What biaxial strain in the (001) plane puts the mean nearest-neighbour distance of Al2Ga2As3P (P-4m2) at 2.4278 Å? Within 0.0009 Å is good enough. We try settings one by one with r2SCAN in the unnamed code. We can't pick any setting we like. We can run at -1, -0.5, 0, +0.5 and +1 %, and only there.

At +0.5 %, the result is 2.4319 Å. That's our starting point. The last value was too high. We know stretching a crystal usually moves its atoms apart. That tells us the side to search. -0.5 % is next, and it gives 2.4232 Å. Put a straight line through those two points. The target sits at roughly +0.03 %. We run 0 %, the nearest setting, and get 2.4274 Å. This one is within the tolerance. So we are finished. It took three runs.